The phonon-limited electron mobility at 300 K normal to the strained plane of AlBN2 (P-4m2) depends on the biaxial strain in the (001) plane, and the task is to find the setting at which it equals 390 cm²/(V s) within 10 cm²/(V s). All calculations use PBEsol in Quantum ESPRESSO. Mobilities combine HSE06 bands (VASP) with GGA electron–phonon couplings (Quantum ESPRESSO). It should be kept in mind that the runs are restricted to the settings 0, +1.5, +3 and +4.5 %.

The initial run is made at 0 % and gives 435 cm²/(V s).

With the first run at an extreme setting and its value too high, all remaining choices lay on one side. Of these, +1.5 % was taken next. Its result was 396 cm²/(V s). This result lies close enough to the target, so no further runs are needed.